# Volume per atom of AlGaO3 (R-3) as a function of biaxial strain in the (0001) plane

At which biaxial strain in the (0001) plane does the volume per atom of AlGaO3 (R-3) reach 9.35 Å³, within 0.04 Å³? We answer this with PBEsol calculations in VASP. Only the settings -3, -1.5, 0, +1.5 and +3 % are available for runs.

Starting at +3 %, the result is 9.52 Å³.

The current result is too high, and stretching a crystal usually gives it more volume. The search therefore moves to 0 % and obtains 9.14 Å³.

A straight line through the two latest runs hits the target near +1.7 %, so the next run is at +1.5 %. It gives 9.33 Å³.

That meets the target of 9.35 Å³: at +1.5 %, the result is 9.33 Å³, after three runs.

The runs discussed on this page are summarised in the table below, in the order they were made.

```
strain (%),volume per atom (Å³)
3,9.52
0,9.14
1.5,9.33
```